This search covers 11 crystals of space group P6_3/mmc and looks for a band gap of 0.700 eV within 0.070 eV, using PBE+D3 as implemented in SIESTA 5.4.2 for one candidate after another. Each candidate's mean atomic mass is known in advance and given below.

```
candidate  mean atomic mass (u)
InSe                       96.9
SrAgAs                     90.1
AlCuO2                     30.6
InTe                      121.2
InCuO2                     52.6
Li3Sb                      35.6
Li3P                       12.9
GaCuO2                     41.3
LiBC                        9.9
LuInO3                     67.6
AlInO3                     38.0
```

For crystals of space group P6_3/mmc, earlier results show a band gap that is mostly smaller where the mean atomic mass is higher. We let this guide which candidate to try.

We begin with Li3Sb and obtain 0.422 eV.

To bring the value up we choose a lower mean atomic mass: Li3P has 12.9 u and gives 0.688 eV.

That is within the tolerance, so this is the crystal we were looking for.